Searching crystals of space group R-3m for a chosen volume per atom

This part looks for a crystal among 12 crystals of space group R-3m whose volume per atom is 23.9 Å³, with a tolerance of 0.9 Å³. Candidates are calculated one after the other with PET-OMat-S+D3(BJ), using UPET 0.3.1. For every candidate, the mean atomic mass is already available, as shown below.

```
candidate  mean atomic mass (u)
AlAgO2                    41.71
Al3NO3                    20.42
MgSc2Se4                  61.44
Bi4Se3                   153.26
AlAgSe2                   73.20
AlAgS2                    49.74
LiScS2                    29.00
GaP                       50.35
Bi2Te2Se                 150.43
La2GeI2                  120.85
CdBr2                     90.74
BiSbTe3                  142.71
```

Previous results for crystals of space group R-3m indicate that the volume per atom is mostly larger where the mean atomic mass is higher. This relation guided the search.

The search starts with LiScS2, which gives 17.0 Å³. Since the result is below the target, a crystal with a higher mean atomic mass is chosen next. This is AlAgSe2, whose mean atomic mass is 73.20 u, and it gives 22.7 Å³. A straight line through the two latest results points to a mean atomic mass near 82.51 u. The remaining candidate closest to this is CdBr2 (90.74 u). The calculation yields 29.2 Å³. Since no untried candidate has a mean atomic mass between 73.20 u and 90.74 u, which is where the results and the search rule place the wanted crystal, the search ends without a result. AlAgSe2 came closest, with 22.7 Å³.